Finding the strain along [100] under uniaxial stress that gives LuAgSe2 (P2_12_12_1) a chosen volume per atom

The task is to find the strain along [100] under uniaxial stress at which LuAgSe2 (P2_12_12_1) has a volume per atom of 24.38 Å³, within 0.02 Å³, using PET-OMat-S in UPET. The choice is limited to -1.2, 0, +1.2 and +2.4 %, since runs are possible only there.

A first run at 0 % yields 24.16 Å³. +2.4 % comes next and gives 24.39 Å³. It was chosen because the value so far is too low and stretching a crystal usually gives it more volume. The search therefore ends, since the result is within the tolerance. Interpolating between the runs gives about +2.30 % for exactly 24.38 Å³.